Using VASP 6.6.1 with PBE, several runs were made to find the pressure at which RbC8 (Fddd) has a lattice parameter b of 8.58 Å, allowing a difference of 0.01 Å. It should be kept in mind that runs are possible only at 0, 4, 8 and 16 GPa.

Starting at 0 GPa, the calculated value is 8.62 Å.

Because pressure usually shortens the lattice parameters, and the value at this point is too high, it makes sense to move to 4 GPa. This run gave 8.58 Å.

The target of 8.58 Å is reached at 4 GPa, where the value is 8.58 Å. This needed two runs.